**Finding the pressure that gives CdS (wurtzite) the right volume per atom**

To settle which pressure yields a volume per atom of 12.8 Å³ for CdS (wurtzite), within 0.7 Å³, a series of PBE calculations was run in the unnamed code. Runs are available at -2, 0, 30 and 100 GPa and at no other settings.

Starting at 0 GPa, the calculation returns 26.0 Å³.

So far the result is too high. Physics offers a guide here: pressure lowers the volume per atom. Following that hint, the next run uses 100 GPa and yields 12.4 Å³.

The result of 12.4 Å³ at 100 GPa lies within the tolerance, so the search stops here.